A search over biaxial strain in the (0001) plane for a given density in ZrHfS4 (P-3m1)

For ZrHfS4 (P-3m1), we look for the biaxial strain in the (0001) plane that brings the density to 4.75 g/cm³, allowing a tolerance of 0.02 g/cm³. Each run is a calculation with PBE+D3(BJ) in VASP 6.6.1. It is worth stating the constraint explicitly: the only settings available for runs are 0, +1.5, +3 and +4.5 %.

Starting at 0 %, we find 5.09 g/cm³. The value so far is too high. Since stretching a crystal usually lowers its density, the next setting should lie on the side this indicates, and so we take +3 %, which gives 4.86 g/cm³.

Treating the last two runs as lying on a straight line, the target falls at about +4.4 %. At +4.5 %, the nearest available setting, we find 4.75 g/cm³. With this the target of 4.75 g/cm³ is reached within the tolerance, and the search ends after three runs.